At which biaxial strain in the (0001) plane does the Fermi velocity of Co2CuAg (R3m) come to 4.99 ×10⁵ m/s, within 0.02 ×10⁵ m/s? This was answered with PBEsol calculations in Quantum ESPRESSO. Runs were possible only at -1, 0, +1 and +2 %.

The search started at +2 %, which gave 4.66 ×10⁵ m/s. The search opened at an extreme setting. The value there was under the target, so the next run moved inward to 0 %, which yielded 4.98 ×10⁵ m/s. The tolerance was met at this point, and the search for 4.99 ×10⁵ m/s was complete.